Which of 12 films with (001) faces has an ionisation energy of 5.6 eV, within 0.1 eV? Candidates are calculated one by one with PBE in VASP.

Earlier calculations give the mean nearest-neighbour distance of each candidate:

| candidate | crystal structure | film | mean nearest-neighbour distance (Å) |
|---|---|---|---|
| KNaTe(001) | Pnma | 9.4 Å | 3.1773 |
| ScAlInN3(001) | – | 13 Å, In at the surface | 2.1235 |
| NaMgAs(001) | P4/nmm | 7.2 Å | 2.9016 |
| PbS(001) | rock salt | 18.1 Å | 2.7879 |
| NaSb(001) | P2_1/c | 5.6 Å | 3.0406 |
| MgS(001) | – | 10 Å, Mg at the surface | 2.5638 |
| CeO2(001) | I4_1/amd | 5.9 Å | 2.2205 |
| ScAlO3(001) | Pnma | 5.0 Å | 1.8935 |
| Ag2CO3(001) | P2_1/m | 15.0 Å | 1.5889 |
| PbCO3(001) | Pnma | 12.8 Å | 1.5503 |
| TlCl(001) | rock salt | 6.5 Å | 2.9668 |
| HfSiO4(001) | I4_1/a | 10.5 Å | 1.7415 |

In earlier results on films with (001) faces, mean nearest-neighbour distances and ionisation energies mostly move in opposite directions: a larger mean nearest-neighbour distance, a lower ionisation energy. That guides the choice.

HfSiO4(001) comes first, with an ionisation energy of 7.4 eV. Above target, so MgS(001) is chosen for its larger mean nearest-neighbour distance of 2.5638 Å. It yields 5.6 eV. That matches 5.6 eV within the tolerance, so this is the crystal.